### A target ionisation energy among films with (100) faces

The aim is to find, among 12 films with (100) faces, one with an ionisation energy of 7.55 eV, within a tolerance of 0.10 eV. The calculations use PBE in CP2K and are done one candidate at a time. All crystal structures were first relaxed with PBEsol, and the calculations were then done on those structures.

We already have the band gap of every candidate from earlier calculations. These values are:

```
candidate	crystal structure	film	band gap (eV)
Si4GeC(100)	Imm2	3.6 Å	0.318
NbAlO4(100)	C2/m	11.6 Å	3.310
Sc2GeTe2Se2(100)	Imm2	8.4 Å	0.485
ZrTiO4(100)	C2	9.7 Å	3.006
ZrHfO4(100)	Pmmn	7.1 Å	3.594
BaCO3(100)	C2/m	6.7 Å	3.923
Al2O3(100)	C2/m	11.5 Å	4.438
Zn2TeSe(100)	Pmn2_1	8.3 Å	2.158
YAgTe2(100)	P-42_1m	10.4 Å	0.577
SiO2(100)	rutile	6.3 Å	4.614
In3SbP2(100)	I-4m2	8.6 Å	0.738
RbTlO(100)	P4/nmm	12.7 Å	0.487
```

For films with (100) faces, earlier results suggest that a larger band gap usually comes with a higher ionisation energy, and the search follows this.

The first candidate is NbAlO4(100), whose ionisation energy comes out at 7.77 eV. The result lies above the target, so the search moves to a smaller band gap. Zn2TeSe(100), at 2.158 eV, gives 5.43 eV. A linear estimate from the last two results points to a band gap of about 3.202 eV. The closest candidate left is ZrTiO4(100), at 3.006 eV. It gives 7.57 eV. That matches the target of 7.55 eV, so this crystal is the one sought.